### TiCo2Ni (P4/mmm): adjusting biaxial strain in the (100) plane to reach a chosen density

Task for TiCo2Ni (P4/mmm): tune the biaxial strain in the (100) plane until the density hits 7.961 g/cm³, within 0.010 g/cm³. All runs use MACE-MPA-0 in MACE. We can run the calculations only at -1.6, -0.8, 0, +0.8 and +1.6 %.

At 0 % the calculation returns 7.923 g/cm³. We know that stretching a crystal usually lowers its density. With the value too low, the next setting is -1.6 %, and it returns 8.063 g/cm³. From the last two runs a straight line gives roughly -0.43 %. We take -0.8 % as the nearest setting. Result: 7.991 g/cm³. Neither -0.8 % nor 0 % gives a result within the tolerance of the target value, although 7.961 g/cm³ lies between them and the two settings are neighbours. -0.8 % is closer, at 7.991 g/cm³. Drawing a straight line between the two results, the target falls at about -0.45 %.